We look for the biaxial strain in the (010) plane at which the density of Ag2HgSiTeSe3 (Cm) equals 6.051 g/cm³, allowing a tolerance of 0.009 g/cm³. The answer comes from calculations with HSE06 in VASP. Keep in mind that runs exist only for -1.5, -0.75, 0, +0.75 and +1.5 %, so the answer must be one of these settings.

A first calculation at 0 % yields 6.143 g/cm³.
Because stretching a crystal usually lowers its density, a result that is too high tells us which side to search on. The next run uses +0.75 % and gives 6.097 g/cm³.
A linear estimate from the last two results puts the target near +1.50 %. We run the closest available setting, +1.5 %, and obtain 6.050 g/cm³.
That result is close enough to the target of 6.051 g/cm³, and no further runs are needed.

Each run mentioned above appears in the table below, listed in the order of execution.

| strain (%) | density (g/cm³) |
|---|---|
| 0 | 6.143 |
| 0.75 | 6.097 |
| 1.5 | 6.050 |